Which of 12 crystals that contain silver has a formation energy of −2.546 eV/atom, within 0.090 eV/atom? The formation energy was calculated with PBE+U in VASP, one candidate at a time. We already know the mean atomic mass for all candidates, as shown below.

| candidate | mean atomic mass (u) |
|---|---|
| MnNi6Ag6O14 (R-3) | 47.34 |
| VZnAgO4 (P4_122) | 41.17 |
| Sr2V3Ag2O10 (Fmm2) | 41.40 |
| NaVAg2F6 (P2_1/c) | 40.37 |
| CrAg5O4 (Pmn2_1) | 65.53 |
| MnCrAgF6 (P321) | 36.53 |
| CrAgPtF6 (P31c) | 52.10 |
| Li2CrAgF6 (P2_1/c) | 28.77 |
| YV3AgO8 (P3m1) | 36.74 |
| Eu5Ag19B6 (P6/mmm) | 95.81 |
| Gd6Al4Ag12Pt (Im-3m) | 110.48 |
| FeAg5Ge2O8 (C2) | 54.28 |

Earlier results for crystals that contain silver show that those with a higher mean atomic mass mostly have a higher formation energy. This guides the choice of the next candidate.

A first calculation for NaVAg2F6 yields a formation energy of −2.402 eV/atom. Since the value is too high, the next candidate should have a lower mean atomic mass. That is YV3AgO8, at 36.74 u, and it yields −2.394 eV/atom. The result for YV3AgO8 moved away from the target, against the rule of thumb, so the mean atomic mass is not all that matters. The search continues. Since the value is too high, the next candidate should have a lower mean atomic mass. That is MnCrAgF6, at 36.53 u, and it yields −2.576 eV/atom. The search is finished: this is the crystal that was sought, found after three runs.